Our goal is a crystal with a shear modulus of 24 GPa, within 1 GPa, among 12 crystals that contain antimony. With MACE-MPA-0 in MACE, we calculate one candidate at a time until we find one. For every candidate the mean nearest-neighbour distance is known from earlier calculations, and the table below summarises these values.

```
candidate    structure  mean nearest-neighbour distance (Å)
Ga6Sb5As            Cm                                2.622
Al2In2Sb3As       Cmm2                                2.637
Ba2SbPO6         Fm-3m                                2.066
Cs2NbSbO6       P4/mmm                                2.254
MgZnGe2Sb4         I-4                                2.696
Al2GaSbN4           Pm                                1.960
GaB3SbAs3         Pmm2                                2.186
In4Au4Sn3Sb         Pm                                2.903
Al5SbP4            I-4                                2.407
Al2InSb3          P3m1                                2.708
CaAg4Sb2          R-3m                                2.902
In4SbAs2P          I-4                                2.654
```

Since earlier results for crystals that contain antimony show that those with a larger mean nearest-neighbour distance mostly have a lower shear modulus, we let the mean nearest-neighbour distance guide our choice.

1. The calculation for Al5SbP4, our first candidate, yields 42 GPa.
2. The result lies above the target. Following the rule of thumb, we pick a crystal whose mean nearest-neighbour distance is larger, namely In4SbAs2P (2.654 Å), and obtain 20 GPa.
3. From the last two results, a linear estimate gives a mean nearest-neighbour distance of roughly 2.609 Å. Among the candidates left, Ga6Sb5As is nearest with 2.622 Å. The result is 26 GPa.
4. Too high. A crystal with a larger mean nearest-neighbour distance should bring us closer, so we try Al2In2Sb3As with 2.637 Å, which gives 21 GPa.

At this point the search comes to an end without finding the crystal it was meant to find. What we have learned so far, together with the guiding rule, narrows the expected mean nearest-neighbour distance to the range from 2.622 Å to 2.637 Å, but no candidate left untried has a value in that range. Of all the crystals computed, Ga6Sb5As came closest, with 26 GPa.